### Search over pressure for a target lattice parameter a in Sr2MgNb2PbO9 (P-3m1)

The search described below seeks the pressure at which Sr2MgNb2PbO9 (P-3m1) has a lattice parameter a of 5.58 Å, within 0.01 Å, with every run done with PET-OMat-S in UPET. Runs are available at 0, 5, 10, 15 and 20 GPa and at no other settings, which means the setting in question can only be one of these.

The initial run is made at 0 GPa and gives 5.75 Å.

It is known that pressure usually shortens the lattice parameters. With the current value too high, this pointed the search toward 5 GPa, and the run there gave 5.68 Å.

Drawing a straight line through the two most recent points puts the target at roughly 12.1 GPa, and the run at 10 GPa, the nearest available setting, yields 5.63 Å.

A linear estimate from the last two results places the target near 15.0 GPa. The closest setting available is 15 GPa, where the value is 5.58 Å.

This lies within the tolerance, so the search ends here after four runs.